Among crystals of space group P1, one crystal with the wanted effective electron mass

Which of 10 crystals of space group P1 has an effective electron mass of 0.055 mₑ, within 0.010 mₑ? The effective electron mass is calculated with r2SCAN in VASP 6.6.1, one candidate at a time.

Values of band gap from prior calculations are available for all candidates:

```
candidate      band gap (eV)
Mg2AsP7                  0.7
Zn4SiGe3N8               2.4
Al4Cu4Te3SeS4            1.6
Al5Ga3Sb7As              0.7
Zn4Si3GeN8               3.6
CdHg5S6                  1.6
AlIn5SbAs3P2             0.5
ZnCd2HgS4                1.2
Ga3In3As5P               0.5
AlAgTeS                  1.5
```

Among crystals of space group P1, a larger band gap has in earlier results mostly gone with a larger effective electron mass. The search makes use of this.

The calculation for Zn4SiGe3N8, the first candidate, gives an effective electron mass of 0.238 mₑ.

Since the result is too high, ZnCd2HgS4 is chosen next for its smaller band gap of 1.2 eV. The result is 0.134 mₑ.

The value lies above the target. The next candidate has a smaller band gap: Mg2AsP7, at 0.7 eV, which gives 0.421 mₑ.

The result for Mg2AsP7 moved away from the target, contrary to the rule of thumb. The band gap therefore does not decide the matter alone. The search continues. As the value is above the target, AlIn5SbAs3P2 is tried next, having a smaller band gap (0.5 eV). It yields 0.059 mₑ.

This matches the target of 0.055 mₑ within the tolerance, so the search is complete.